We want the thickness of a film with (110) faces that brings the electron affinity of AgIO4 (I-42m) to 6.01 eV, with a tolerance of 0.03 eV. To find it, we run calculations with HSE06@PBE in GPAW 26.7.0 at several settings. The atomic positions and cell shapes were taken from a relaxation with PBE. The available settings are limited to 3.7, 7.4, 11.1 and 14.7 Å.

We start at 3.7 Å. The result is 5.48 eV. We began at one end of the range and got a value below the target. The search can only continue in one direction now. Trying 7.4 Å gives 5.72 eV. The last step went the right way but not far enough, so we go further to 11.1 Å. This gives 5.93 eV. We moved in the right direction, just not far enough. The next run, at 14.7 Å, gives 6.01 eV. We are within the tolerance now, and the search stops.